### Crystals of two elements: screening for a given c-axis phonon-limited resistivity at 300 K

Among 13 crystals of two elements, I wanted one with a c-axis phonon-limited resistivity at 300 K of 31 μΩ cm, to within 5 μΩ cm. The c-axis phonon-limited resistivity at 300 K was calculated with r2SCAN in the unnamed code for one candidate at a time.

I collected the Drude plasma energy of the candidates from earlier calculations in this table:

| candidate | structure | Drude plasma energy (eV) |
|---|---|---|
| V2Pd | P4/nmm | 4.60 |
| IrRu | P4/nmm | 9.65 |
| PdTe2 | CdI2 type | 5.29 |
| OsB2 | P6_3/mmc | 3.75 |
| Zr2Ag | I4/mmm | 3.88 |
| NbMo2 | I4/mmm | 7.27 |
| Ta3Pd2 | I4/mmm | 5.09 |
| Ta2P3 | P-6m2 | 3.17 |
| NiCu3 | I4/mmm | 6.25 |
| W2P3 | P-6m2 | 3.07 |
| In2Ag | P4/mmm | 7.36 |
| InAg3 | I4/mmm | 8.73 |
| Ti2Ag | I4/mmm | 3.96 |

Among crystals of two elements, a higher Drude plasma energy has mostly gone with a lower c-axis phonon-limited resistivity at 300 K in earlier results, so I let that guide which candidate to try.

The first candidate is NbMo2, and its c-axis phonon-limited resistivity at 300 K comes out as 5 μΩ cm. Since the result is below the target, I picked PdTe2, with a lower Drude plasma energy of 5.29 eV. Its result is 27 μΩ cm. This is the crystal I was looking for, so the search ends here.